At which pressure does the lattice parameter a of Ga2CO (P3m1) come to 3.2866 Å, within 0.0030 Å? To answer this, PBEsol calculations are run in SIESTA 5.4.2 at several settings. Runs are available only at the following settings: 0, 2.5, 5, 7.5 and 10 GPa.

A first run is made at 0 GPa. It gives 3.3199 Å. A result that is too high can be corrected with a known relation, namely that pressure usually shortens the lattice parameters. Following it, the search continues at 2.5 GPa, which gives 3.3025 Å. From the last two runs, a linear estimate puts the target at about 4.8 GPa. The run is made at 5 GPa, the nearest available setting, and gives 3.2869 Å. With this result inside the tolerance, the workflow stops, having used three runs in total.

For reference, the following table gives each run in sequence, as it was performed.

| pressure (GPa) | a (Å) |
|---|---|
| 0 | 3.3199 |
| 2.5 | 3.3025 |
| 5 | 3.2869 |